**A search among crystals of three elements for a given mean nearest-neighbour distance**

Which of 14 crystals of three elements has a mean nearest-neighbour distance of 2.10 Å, within 0.03 Å? The mean nearest-neighbour distance is calculated for one candidate at a time with optB86b-vdW in VASP.

For all candidates the mean atomic mass is known in advance.

| candidate | mean atomic mass (u) |
|---|---|
| GaInTe2 (P-6m2) | 109.9 |
| Zr2HfN3 (I4/mmm) | 67.2 |
| ZrSiO4 (R-3m) | 30.6 |
| Sn4PbSe5 (I4/mmm) | 107.7 |
| Zr5C2N3 (P-6m2) | 52.2 |
| Sc2Te2Se (R-3m) | 84.8 |
| HgSiN2 (P-6m2) | 64.2 |
| Ta2NbN3 (Amm2) | 82.8 |
| HfTiSi4 (F222) | 56.4 |
| ZrHf2C3 (I4/mmm) | 80.7 |
| InAgO2 (R-3m) | 63.7 |
| Ga2Ge2Te5 (P-3m1) | 102.5 |
| Al2AsP (P-4m2) | 40.0 |
| CoAuSn8 (C222) | 120.6 |

The candidates are crystals of three elements. In earlier results for such crystals, a higher mean atomic mass mostly went with a larger mean nearest-neighbour distance. This rule guides the search.

1. GaInTe2 goes first and gives 2.70 Å.
2. That is too high. The next candidate has a lower mean atomic mass. It is InAgO2, at 63.7 u, and it gives 2.11 Å.

This crystal meets the target of 2.10 Å. The search stops here.